Which of 12 crystals that contain magnesium has a band gap of 1.769 eV, within 0.100 eV? The band gap is calculated for one candidate at a time with PBE in VASP 6.6.1. Below, the mean atomic mass is listed for each candidate. These values are already known.

| candidate | structure | mean atomic mass (u) |
|---|---|---|
| BaMgCd2O4 | P4/mmm | 56.31 |
| Mg3Ru2 | P4_132 | 55.01 |
| CaMgHN | Imma | 19.85 |
| MgZn4S5 | I-4m2 | 44.61 |
| CaMg7Ge4 | P-43m | 41.73 |
| Mg14ZnIn | Amm2 | 32.53 |
| MgSe | rock salt | 51.64 |
| Lu2MgC2 | P-3m1 | 79.65 |
| MgGeO3 | R32 | 28.99 |
| MgCdSn2Se4 | Cmmm | 86.25 |
| MgZnAl4O8 | F-43m | 23.26 |
| MgTi2PbO6 | I4mm | 42.32 |

Earlier results for crystals that contain magnesium show that those with a higher mean atomic mass mostly have a smaller band gap. This guides the choice among the candidates.

First comes MgCdSn2Se4, whose band gap is 0.000 eV. Too low. The next candidate should have a lower mean atomic mass, so we take BaMgCd2O4 (56.31 u). Its result is 0.000 eV. To raise the result, we choose Mg14ZnIn, whose mean atomic mass of 32.53 u is lower. The calculation gives 0.000 eV. Since the value falls short of the target, CaMgHN follows, with a lower mean atomic mass of 19.85 u. It yields 1.863 eV. The search stops here, since this crystal meets the requirement. It took four runs.